### Search over share of Cd replaced by Mg for a specified lattice parameter a of CdO (zinc blende)

We require the share of Cd replaced by Mg that brings the lattice parameter a of CdO (zinc blende) to 5.12 Å (tolerance 0.03 Å). Runs were made with SevenNet 0.13.0 at the SevenNet-l3i5+D3(BJ) level. Only the settings 0, 25, 50, 75 and 100 % are available for calculation.

At 50 % the result is 4.84 Å. That is too low. To establish the direction, a second run at 75 % was made, giving 4.71 Å.

That moved away from the target, so we went the other way, to 25 %, which gives 4.98 Å. The step helped but did not go far enough. The next run, at 0 %, gives 5.12 Å. This is within tolerance of the target, so the search ends after four runs.

The table below lists each run in turn, from first to last.

```
share replaced (%)	a (Å)
50	4.84
75	4.71
25	4.98
0	5.12
```